## Selection among crystals of space group R-3m that contain platinum by density

Among 10 crystals of space group R-3m that contain platinum, one with a density of 15.8 g/cm³, within 0.3 g/cm³, is sought. Calculations use r2SCAN in VASP 6.6.1, one candidate per run.

For guidance, the already known mean atomic mass of the candidates is tabulated below.

```
candidate   mean atomic mass (u)
Al3Pt                       69.0
PtRh                       149.0
Pt3Te4                     156.5
Cu6Pt                       82.3
CaPt4O8                     73.0
Li3Fe3PtO8                  34.1
AlPt                       111.0
Co4Cu3PtO8                  46.8
Co4CuPt3O8                  63.3
Al2Cu5Pt                    70.8
```

The choice of candidate follows a trend seen in earlier results for crystals of space group R-3m that contain platinum. There, a higher mean atomic mass mostly comes with a higher density.

Co4CuPt3O8 is calculated first. Its density is 10.4 g/cm³. The result is below the target, so the next candidate has a higher mean atomic mass: PtRh, at 149.0 u. It gives 17.0 g/cm³. The result is above the target, so the next candidate has a lower mean atomic mass: AlPt, at 111.0 u. It gives 12.5 g/cm³. The mean atomic mass window set by the results and the search rule, 111.0 u to 149.0 u, contains no untried candidate, so the search ends without a match. The closest result was for PtRh, which gave 17.0 g/cm³.